This section searches 13 films with (110) faces for an ionisation energy of 6.18 eV, with a tolerance of 0.20 eV. Each candidate is calculated in turn with HISS using the unnamed code. The geometries had been optimized with HSE06 prior to the calculations reported here. The band gap of the candidates, as obtained in earlier calculations, is summarised in the following table.

| candidate | crystal structure | film | band gap (eV) |
|---|---|---|---|
| Mg2V2O7(110) | C2/m | 5.0 Å | 5.32 |
| MoO2(110) | fluorite | 8.7 Å | 2.90 |
| Ga2GeTe(110) | I-42d | 16.8 Å | 1.32 |
| HfO2(110) | Pca2_1 | 10.9 Å | 5.89 |
| Cu2SiS3(110) | Cmc2_1 | 10.9 Å | 2.98 |
| CuBSe2(110) | I-42d | 7.4 Å | 2.65 |
| SrGeF6(110) | Fm-3m | 14.9 Å | 8.12 |
| NiMoO4(110) | Cmcm | 14.1 Å | 3.90 |
| CdSn4Se5(110) | I4/m | 13.2 Å | 1.06 |
| Cd2SeS(110) | I-42d | 8.4 Å | 2.81 |
| La2SeNF(110) | C2/m | 15.1 Å | 3.37 |
| Ca2Ge3O8(110) | C2/m | 5.1 Å | 5.78 |
| Pb7Se2S5(110) | C2/m | 8.2 Å | 1.88 |

Among films with (110) faces, a larger band gap mostly goes with a higher ionisation energy, according to earlier results. The search makes use of this.

1. The calculation for SrGeF6(110), taken first, yields 10.45 eV.
2. Because the result is too high, Cu2SiS3(110) is calculated next. Its band gap of 2.98 eV is smaller, and it yields 6.44 eV.
3. A linear estimate from the last two results puts the target near a band gap of 2.65 eV. The nearest remaining candidate is CuBSe2(110) (2.65 eV), which yields 6.17 eV.

This crystal matches the target 6.18 eV, so the search stops here after three runs.